This section concerns the share of Mg replaced by Cd needed for the density of KMgF3 (cubic perovskite) to reach 3.13 g/cm³, within a tolerance of 0.05 g/cm³. I ran PBEsol calculations in GPAW at successive settings. Calculations can be carried out only at the following settings: 0, 33.3, 66.7 and 100 %.

I began at 100 % and obtained 4.12 g/cm³. Starting from an extreme setting gave a value that was too high. With every remaining setting on one side, 66.7 % was tried next, and the result was 3.89 g/cm³.

I continued in the same direction to 33.3 %, as the last step had not gone far enough. This yielded 3.57 g/cm³. The value moved toward the target without reaching it. I therefore continued to 0 % and obtained 3.14 g/cm³. The result agrees with the target within the tolerance, and the search was complete after four runs.